## Dependence of the minimum direct gap of HfSn3S8 (R-3m) on strain along [1-100] under uniaxial stress

The aim is to find the strain along [1-100] under uniaxial stress at which the minimum direct gap of HfSn3S8 (R-3m) reaches 0.681 eV, within 0.005 eV. Calculations with PBEsol in GPAW are used to answer this. The geometries come from an earlier relaxation with PBE. Calculations are available only at -1.5, -1, -0.5 and 0 %, so the question can be answered only for these settings.

The search begins at 0 %, where the result is 0.713 eV. Because the opening run at the extreme end of the range already produced a value above the target, the search could move in one direction only. At −1 % the result was 0.647 eV.

From a straight line through the latest two points, the target is expected at about −0.48 %. The next run therefore uses −0.5 %, the closest available setting, and yields 0.682 eV. In total three runs were needed, as this result falls within the tolerance.